For 8 crystals of two elements, the effective hole mass is computed one by one with r2SCAN using VASP 6.6.1, until a value of 2.2 mₑ within 0.1 mₑ is found. The crystal structures were relaxed beforehand with HSE06+D3.

Earlier calculations have given the minimum direct gap for every candidate. These values are collected below.

| candidate | minimum direct gap (eV) |
|---|---|
| CO2 (Pnma) | 7.324 |
| Te2C (Pbcn) | 1.193 |
| SO2 (Aea2) | 3.828 |
| WS2 (R3m) | 2.061 |
| Al2Se5 (C2/m) | 1.800 |
| Bi2Te3 (R-3m) | 0.650 |
| CS2 (Pbcn) | 3.410 |
| Se2C (Pbcn) | 2.552 |

Among crystals of two elements, those with a larger minimum direct gap have mostly been found to have a larger effective hole mass as well. The choice is guided accordingly. The first crystal calculated is Al2Se5, with an effective hole mass of 0.8 mₑ. Since the result is too low, a larger minimum direct gap is required. The candidate CS2 (3.410 eV) gives 1.4 mₑ. The value falls short of the target. Next, SO2 is chosen for its larger minimum direct gap (3.828 eV), and 2.1 mₑ is obtained. This crystal is accordingly taken as the one that was looked for, and no further crystals are examined.